The question is at which biaxial strain in the (100) plane the minimum direct gap of HfSiO4 (Fmmm) reaches 4.12 eV, within 0.04 eV. We answer it with PBEsol calculations in Quantum ESPRESSO. Any run has to use one of -1.2, 0, +1.2 and +2.4 %. Settings in between are not available.

At +1.2 % the result is 4.24 eV. This is above the target, and one run is not enough to know which way to move. At -1.2 % the result is 4.59 eV.

A straight line through the last two runs reaches the target at about +2.0 %. The nearest available setting is +2.4 %, and it gives 4.02 eV. So the search ends without a match. +1.2 % and +2.4 % are adjacent settings that bracket 4.12 eV, but neither is close enough. Of the two, +2.4 % is closer, giving 4.02 eV. A linear estimate puts the crossing at about +1.9 %.